At which biaxial strain in the (0001) plane does the volume per atom of W2Se3S (P3m1) reach 19.71 Å³, within 0.04 Å³? We answer this with calculations using PBE+D3(BJ) in VASP. The available settings are -0.75, 0, +0.75 and +1.5 %. Values between them cannot be run.

At −0.75 %, the first run gives 18.98 Å³. The next run uses +0.75 % and gives 19.45 Å³. This choice follows from two facts: the value so far is too low, and stretching a crystal usually gives it more volume.

A linear estimate from the last two runs puts the target near +1.58 %. We use the closest available setting, +1.5 %. It gives 19.69 Å³. This result is within the tolerance, and the search ends after three runs.